The aim is to find the pressure at which TiVO4 (I-4m2) has a mean nearest-neighbour distance of 1.923 Å, to within 0.002 Å. The runs use PBE in CP2K. Calculations can be done at 0, 4, 8, 12 and 16 GPa and at no other setting.

Run one is at 8 GPa and yields 1.907 Å.

We are too low at the moment. Since pressure usually brings the atoms closer together, 0 GPa is the sensible next step. It comes out at 1.928 Å.

The results at 0 GPa and 8 GPa lie on either side of the target. A run at 4 GPa, between the two, gives 1.917 Å.

No available setting hits 1.923 Å. It lies between the results of the neighbouring settings 0 GPa and 4 GPa, and both miss the tolerance. Closest is 0 GPa at 1.928 Å. By linear interpolation, the target would be reached at about 1.8 GPa.